Exercise: find the share of Au replaced by Co for which the volume per atom of ThAu2 (P6/mmm) equals 17.12 Å³ to within 0.20 Å³. We use PBEsol, as implemented in the unnamed code. The calculations are limited to the settings 0, 25, 50 and 100 %.

A first calculation at 50 % yields 20.36 Å³.

The value exceeds the target. We do not yet know the direction of change, so a second run is made at 100 %. The result is 17.13 Å³.

This lies within the tolerance, so we are done.